This section finds the share of Zn replaced by Be that gives Mg3Zn3Cd2S8 (Cmm2) a band gap of 2.96 eV. The tolerance is 0.03 eV. r2SCAN calculations in GPAW are used. Runs are possible only at 0, 33.3, 66.7 and 100 %.

A first calculation at 0 % yields 2.74 eV. The first run was at an end of the available range, and the result came out too low. This leaves settings on one side only. The next choice is 33.3 %, which gives 2.94 eV. The value 2.94 eV at 33.3 % meets the target of 2.96 eV. This took two runs.